### Matching a wanted transverse speed of sound within a set of crystals of space group Cm

We look for a transverse speed of sound of 1.280 km/s, within 0.100 km/s, among 10 crystals of space group Cm. Each candidate is calculated separately. The method is PET-OMAD-S, the program UPET.

The known values of the mean atomic mass are these:

```
candidate     mean atomic mass (u)
AlGaIn3N5                       51
Ge5SnC6                         46
Y2ScAl8InN12                    30
Si8Sn3C                         49
Y2Sc3InN6                       43
Mg5TeSeS3                       42
Mg4TeSe2S                       52
ZrSi2Ge2C                       51
Cs4GeSnICl11                    69
WSiSn                          110
```

We choose the next candidate with a rule from earlier results. For crystals of space group Cm, the transverse speed of sound is mostly lower when the mean atomic mass is higher.

We start with Mg5TeSeS3. The result is 3.455 km/s. Too high. We need a higher mean atomic mass, so we take Cs4GeSnICl11 (69 u). It gives 1.301 km/s. It is within the tolerance, so the search ends with this crystal.